Crystals that contain sulfur: a search by maximum zone-centre phonon frequency without LO shift

Goal: a maximum zone-centre phonon frequency without LO shift of 471 cm⁻¹, within 5 cm⁻¹. Candidates: 11 crystals that contain sulfur. Method: LDA in CP2K, one candidate per run. We already have the volume per atom of each candidate from earlier calculations. They are listed below.

```
candidate	volume per atom (Å³)
MoS2 (R3m)	16.83
ZnHgSeS (Pmm2)	23.10
CdPb2Te2S (P-3m1)	27.58
ZnHg3S4 (Amm2)	23.13
InAgS2 (P3m1)	23.55
Cd4HgS5 (Imm2)	24.47
HgSnS2 (P-4m2)	28.31
Bi2TeSeS (R3m)	28.04
ScBiTe2S (R3m)	26.96
Hg5Se2S3 (R3m)	26.09
Hg2TeS (P-4m2)	29.12
```

Earlier results for crystals that contain sulfur help here. In these, the maximum zone-centre phonon frequency without LO shift is mostly lower when the volume per atom is larger.

Hg5Se2S3 is calculated first. Its maximum zone-centre phonon frequency without LO shift is 281 cm⁻¹.

Too low. Next is ZnHgSeS, whose volume per atom is smaller (23.10 Å³). The result is 286 cm⁻¹.

Below the target. The next candidate, MoS2, has a smaller volume per atom of 16.83 Å³. It gives 471 cm⁻¹.

This crystal matches the target. The search ends.